This search covers 10 crystals of four elements. The goal is an effective electron mass of 0.330 mₑ, within 0.020 mₑ. Candidates are calculated one at a time with PBE in GPAW.

Earlier calculations give the band gap of every candidate. These values are listed below.

```
candidate    structure  band gap (eV)
LaScBi2O6           R3          3.032
YScAl2N4          Pmm2          0.846
AlGaInN3          P3m1          0.697
Na6IBrO2        P4/mmm          1.929
BaSrMg4P4        P-3m1          1.194
Cs2Li2Br3Cl       P4mm          4.113
ScAlGa2O6           Cm          2.644
CaMg2BiAs         P3m1          0.497
ScBiSeO2          I4mm          1.232
Mg3Zn4CdSe8         Pm          1.422
```

Among crystals of four elements, a larger band gap mostly goes with a larger effective electron mass. This is known from earlier results. It guides the choice of candidates.

The first calculation is for CaMg2BiAs. It gives 0.080 mₑ.

Too low. We move to a larger band gap and choose Na6IBrO2 (1.929 eV). The result is 0.289 mₑ.

This is too low. So we pick a crystal with a larger band gap: ScAlGa2O6, with 2.644 eV. It gives 0.330 mₑ.

The tolerance is met. We have found the crystal we were looking for.